I look for a minimum direct gap of 3.4 eV, within 0.1 eV, among 11 crystals that contain silver. Each candidate is calculated separately with PBE+D3(BJ) in Quantum ESPRESSO. The geometries come from an earlier PBE relaxation.

The mean atomic mass of each candidate is already known:

```
candidate	mean atomic mass (u)
GaInAg2S4 (I-4)	66.07
Ag6TeSCl2 (C2)	87.78
AgBO2 (I-42d)	37.67
AgNO3 (R3m)	33.97
Ag3I2Br (P-3m1)	109.55
Li4AgI5 (R-3m)	77.01
Na2CuAgO4 (Amm2)	35.17
Li4AgCl5 (R-3m)	31.29
AgCl (zinc blende)	71.66
NaAg4Br5 (C2/m)	85.40
CsAgH4SO5 (Cm)	29.74
```

I rely on a trend seen in earlier results for crystals that contain silver: a higher mean atomic mass usually means a smaller minimum direct gap.

Starting with Na2CuAgO4: 0.8 eV. Too low a result was obtained, and the next candidate, CsAgH4SO5, was picked for its lower mean atomic mass of 29.74 u. Its result is 3.4 eV. This is the crystal I was looking for.